At which pressure does the mean nearest-neighbour distance of NaBiS2 (P4/mmm) reach 2.7401 Å, within 0.0020 Å? We answer this with r2SCAN calculations in VASP. The workflow accepts only 0, 1, 2, 3 and 4 GPa as settings, so the answer has to come from this list.

Our first run uses 0 GPa and returns 2.7615 Å. The current value is too high. Physics tells us that pressure usually brings the atoms closer together. On that basis we pick 2 GPa next and get 2.7400 Å.

The result falls within the tolerance, and we stop after two runs. Exactly 2.7401 Å would come at about 1.99 GPa, by interpolation between the runs.